At what biaxial strain in the (001) plane does the volume per atom of YSc5InN7 (Cm) come to 12.066 Å³, within 0.030 Å³? The runs below, done with PBE in CP2K, answer this. I should say that runs are possible at -2, -1, 0, +1 and +2 % and at nothing in between.

At 0 %, the first calculation gave 12.242 Å³.
The value so far is too high. Since stretching a crystal usually gives it more volume, the next setting belongs on the side that corrects this, so I tried −2 %, which gives 11.912 Å³.
A linear estimate from the last two runs gives about −1.1 %. The next run was therefore at −1 %, the nearest available setting, with a result of 12.074 Å³.
That meets the target within the tolerance, so there was no need to go further. In all, the search used three runs.